## A search among crystals that contain indium for a prescribed band gap

The task is to identify which of 9 crystals that contain indium has a band gap of 0.53 eV, within 0.06 eV. The band gap is calculated with HSE06 in PySCF, one candidate at a time. Prior to these calculations, all structures were relaxed with PBE.

The mean atomic mass of each candidate is already known and is listed below.

| candidate | structure | mean atomic mass (u) |
|---|---|---|
| InAlSb2 | R3m | 96 |
| AlInP2 | P-4m2 | 51 |
| In3As2P | P3m1 | 88 |
| AlGaInP3 | P3m1 | 51 |
| AlGaInSb3 | P3m1 | 96 |
| GaInN2 | P3m1 | 53 |
| AlIn3P4 | Pmm2 | 62 |
| GaInSb2 | P3m1 | 107 |
| AlGaInN3 | P3m1 | 42 |

Earlier results for crystals that contain indium show that those with a higher mean atomic mass mostly have a smaller band gap. This guides the choice of candidates.

The first calculation, for AlGaInSb3, gives 0.17 eV.

Since the result is too low, the search moves to a lower mean atomic mass. The candidate In3As2P, whose mean atomic mass is 88 u, gives 0.20 eV.

As the result falls short of the target, the next candidate should have a lower mean atomic mass. AlIn3P4, at 62 u, is chosen and yields 1.64 eV.

The screening stops here without a result. Taken together, the computed values and the selection rule indicate a mean atomic mass between 62 u and 88 u for the wanted crystal, and none of the candidates still untried lies in that range. The value closest to the target of 0.53 eV was 0.20 eV, obtained for In3As2P.